The task is to find the pressure at which NbS (NiAs type) has a Fermi velocity of 5.41 ×10⁵ m/s, to within 0.01 ×10⁵ m/s. Each run uses r2SCAN in GPAW. Runs can only be done at 0, 2.5, 5 and 7.5 GPa. Nothing in between is available.

A first run at 0 GPa gives a value of 5.34 ×10⁵ m/s. Run 1 was at an end of the available range. The value was too low. The search continues on the one remaining side. Setting 2.5 GPa gives 5.38 ×10⁵ m/s. From a linear estimate through the last two points, the target lies near 4.4 GPa. The closest available setting, 5 GPa, yields 5.43 ×10⁵ m/s. The target lies between the results for 2.5 GPa and 5 GPa, two neighbouring settings, but neither result is within the tolerance. The closest is 5 GPa, with 5.43 ×10⁵ m/s. A straight line between the two results reaches 5.41 ×10⁵ m/s at about 4.0 GPa.